### Adjusting biaxial strain in the (100) plane to bring Al4GaSb5 (Imm2) to a target volume per atom

I want the biaxial strain in the (100) plane at which Al4GaSb5 (Imm2) has a volume per atom of 29.582 Å³, to within 0.050 Å³. The runs are PBEsol calculations in Quantum ESPRESSO 7.5. My calculations are restricted to -0.75, 0, +0.75 and +1.5 %, so the answer has to come from those runs.

At 0 % the first run gives 28.984 Å³. Stretching a crystal usually gives it more volume. With the current value too low, that points me to +0.75 %, and the run there gives 29.279 Å³.

From a straight line through the last two runs the target should lie at about +1.52 %. At +1.5 %, the closest I can use, I get 29.593 Å³. That is within the tolerance, so I stop here after three runs.